## Screening films with (100) faces by ionisation energy: a guide for beginners

Suppose we need a crystal with an ionisation energy of 5.150 eV, within 0.100 eV, and we have 10 films with (100) faces to choose from. The ionisation energy is calculated with TPSS in VASP, one candidate at a time. The geometry of each crystal was taken from a previous relaxation, which used PBE as its method. Before we start, it helps to look at what earlier calculations tell us. The following table gives the band gap for each candidate.

| candidate | crystal structure | film | band gap (eV) |
|---|---|---|---|
| SrSnN2(100) | P4/nmm | 4.0 Å | 0.516 |
| AlGaInAs3(100) | Imm2 | 8.3 Å | 1.089 |
| GaAlN2(100) | – | 10 Å, Al at the surface | 2.401 |
| TiSiO4(100) | Cmmm | 12.6 Å | 1.423 |
| TaSi2BiO8(100) | I-4m2 | 10.3 Å | 2.444 |
| Ga4AsP2N(100) | – | 8 Å, N at the surface | 1.467 |
| Mg5TeSe3S(100) | Imm2 | 8.6 Å | 2.249 |
| Ta2Nb3N5(100) | C2 | 5.2 Å | 0.150 |
| Ga2AsP(100) | – | 8 Å, As at the surface | 1.645 |
| TiBrCl(100) | P4/nmm | 11.5 Å | 1.022 |

For films with (100) faces, earlier results suggest that a larger band gap usually goes together with a higher ionisation energy. This gives us a useful hint about which candidate to try next.

To get started, we calculate TiSiO4(100) and obtain 7.642 eV.

To bring the value down toward the target, we pick a crystal with a smaller band gap, namely Ta2Nb3N5(100) with 0.150 eV. It yields 3.236 eV.

A linear estimate from the last two results gives a band gap of about 0.703 eV. The closest remaining candidate is SrSnN2(100), at 0.516 eV. The result is 3.417 eV.

To bring the value up toward the target, we pick a crystal with a larger band gap, namely AlGaInAs3(100) with 1.089 eV. It yields 5.017 eV.

This is where the search finishes, and it finishes without finding the crystal we wanted. From what we have learned so far, and following the rule behind the search, its band gap ought to fall between 1.089 eV and 1.423 eV. None of the remaining candidates has a band gap in that interval, so no further runs are needed. For reference, the best result came from AlGaInAs3(100), at 5.017 eV.